At which pressure does ZrNb5N6 (Cmmm) have a lattice parameter b of 13.35 Å? A deviation of up to 0.01 Å is accepted. The search uses PBE calculations run in Quantum ESPRESSO. No runs can be made at settings other than 0, 3, 6, 9 and 12 GPa.

The first run is made at 9 GPa. It gives 13.24 Å. The last result was too low. It follows from physics that pressure usually shortens the lattice parameters. The search accordingly proceeds to 6 GPa. The run gives 13.29 Å.

Drawing a straight line through the last two runs puts the target at about 2.4 GPa. The run is made at 3 GPa, as close as possible. It gives 13.33 Å. The target is still ahead in the same direction. The run at 0 GPa gives 13.38 Å. The settings 0 GPa and 3 GPa are neighbours in the range. The target of 13.35 Å lies between their results. Neither result is within the tolerance. The closer one is 3 GPa, with 13.33 Å. A straight line between the two results reaches the target at about 1.8 GPa.